Adjustment of biaxial strain in the (001) plane toward a set mean nearest-neighbour distance for Ba2ZrS4 (I4/mmm)

The target was a mean nearest-neighbour distance of 2.657 Å for Ba2ZrS4 (I4/mmm), within 0.001 Å, reached by varying the biaxial strain in the (001) plane. The calculations used PBEsol in VASP. Runs were possible only at -1, -0.5, 0, +0.5 and +1 %.

A first calculation at +1 % returned 2.668 Å. The value so far was too high. Since stretching a crystal usually moves its atoms apart, the next run used 0 %, which gave 2.662 Å. A linear estimate from the last two runs put the target near -0.83 %. The run at -1 %, the closest setting available, gave 2.657 Å. The search stopped at -1 %, where the result of 2.657 Å met the target.